The task is to find the biaxial strain in the (010) plane that gives Al6GaP7 (Cm) a band gap of 2.12 eV, to within 0.03 eV. The runs use mBJ in VASP 6.6.1. Each crystal structure had been relaxed with r2SCAN beforehand. Calculations are available only at the following settings: -3, -2, -1 and 0 %.

The search begins at -3 %, with a result of 1.89 eV. Starting at an extreme setting gave a value below the target. The remaining candidates therefore all lie on one side, and -2 % is tried next. The result is 2.11 eV. That falls within the tolerance, which ends the search. It took two runs in total.